The task is to find the biaxial strain in the (001) plane at which AlInPt (half-Heusler) has a Fermi velocity of 10.935 ×10⁵ m/s, to within 0.020 ×10⁵ m/s. I use PBEsol in GPAW for the runs. Runs are possible at 0, +1.2, +2.4 and +3.6 %, and at no settings outside this list.

At +3.6 %, the first calculation yields 10.520 ×10⁵ m/s. Run one was made at the extreme setting and fell short of the target. With the remaining settings all on one side, +2.4 % came next. Its result was 10.662 ×10⁵ m/s.

From the last two runs, a linear estimate gives roughly +0.1 %. I use 0 %, as close as the settings allow, and get 10.941 ×10⁵ m/s. The value is within the tolerance, which completes the search in three runs.

I collect all of the runs in the following table, in the order in which they were made.

| strain (%) | mean Fermi velocity (×10⁵ m/s) |
|---|---|
| 3.6 | 10.520 |
| 2.4 | 10.662 |
| 0 | 10.941 |